At which biaxial strain in its plane does the minimum optical phonon frequency of TaS2 (single layer) reach 214.92 cm⁻¹, within 1.00 cm⁻¹? Calculations with PBEsol in GPAW 26.7.0 answer this. The available settings are limited to 0, +1, +2 and +4 %.

A first calculation at 0 % yields 225.24 cm⁻¹. The first run used a setting at one end of the range. Its value was too high. Only settings on one side remain. The next run uses +1 %. It gives 220.45 cm⁻¹.

A linear estimate from the last two runs puts the target at about +2.2 %. The closest setting on offer is +2 %. It gives 214.90 cm⁻¹. This is within the tolerance. The search ends.